We look for the strain along [0001] under uniaxial stress that gives AlAgO2 (P6_3/mmc) a birefringence of -0.10, to within 0.01. Each run is a PBEsol calculation in the unnamed code. Only a limited set of settings is available. It consists of 0, +1, +2 and +3 %.

At 0 %, the first run gives -0.17. Because the first run sat at the end of the range and came out too low, only one side can be searched. +1 % is tried next. It yields -0.14.

The linear estimate from the last two runs is +2.3 %. Nearest to that is +2 %, which gives -0.10. This is within the tolerance. The search ends.